Finding the strain along [001] under uniaxial stress that gives HfTi2Ta3N6 (Pmm2) the required transverse strain

To find the strain along [001] under uniaxial stress that gives HfTi2Ta3N6 (Pmm2) a transverse strain of -0.251 % (within 0.050 %), we ran a series of r2SCAN calculations in the unnamed code. Only the settings -1.5, -0.75, +0.75 and +1.5 % can be used here, so any value in between has to be judged from these runs.

Run 1 is at +1.5 % and yields -0.443 %. At this point the result is too low. It is known that a crystal that is stretched in one direction usually shrinks across it. Following that, the next run uses -0.75 %, and the value there is 0.238 %.

The last two runs suggest, by a straight line, a setting of about +0.87 %. At +0.75 %, the closest available, the result is -0.221 %. This falls inside the tolerance, so no further runs are needed. In total the search took three runs.